The question addressed here is what pressure gives Zn (hcp) a minimum optical phonon frequency of 87 cm⁻¹, to within 1 cm⁻¹. Each step is a calculation with PBEsol, carried out in Quantum ESPRESSO 7.5. The available settings are limited to 0, 4, 8 and 12 GPa.

The search begins at 0 GPa, which yields 73 cm⁻¹.

An undershoot at the very first run, which used the outermost setting, leaves a single direction open. Moving one step in that direction, to 8 GPa, gives 87 cm⁻¹. The value is accepted, being within the tolerance, and the search ends.